**Finding the strain along the line at right angles to a shortest lattice vector under uniaxial stress at which MoSeS (single layer) reaches a wanted minimum direct gap**

I want the strain along the line at right angles to a shortest lattice vector under uniaxial stress at which MoSeS (single layer) has a minimum direct gap of 1.64 eV, to within 0.01 eV. To find it, I run PBE calculations in FLEUR MaX-R8.1. The geometries come from a prior relaxation with PBEsol. Only the following settings can be computed: -1.5, -0.75, 0, +0.75 and +1.5 %.

Starting at 0 %, I get 1.70 eV. Too high. I need a second run to see which way to move, and at -1.5 % I obtain 1.77 eV. I draw a straight line through the last two results. It meets the target near +1.29 %, so I run at +1.5 %, the closest setting, and get 1.64 eV. That is close enough to the target of 1.64 eV, and I stop.